Target: a mean nearest-neighbour distance of 3.14 Å for Cs2TlBiBr6 (Fm-3m), within 0.01 Å. The setting varied is biaxial strain in the (001) plane, and each run is carried out with PBE in VASP 6.6.1. The permitted settings are fixed at -2.4, -1.6, -0.8 and 0 %, and no other values can be requested.

We start at 0 %, which gives 3.19 Å. Because stretching a crystal usually moves its atoms apart and the current value is too high, the workflow selects -0.8 % as the next setting. It returns 3.17 Å.

The last step went the right way but not far enough, so the next run is at -1.6 %. It gives 3.16 Å. Since the value has moved towards the target but not reached it, -2.4 % is tried next, with a result of 3.14 Å. With this value inside the tolerance, the workflow finishes.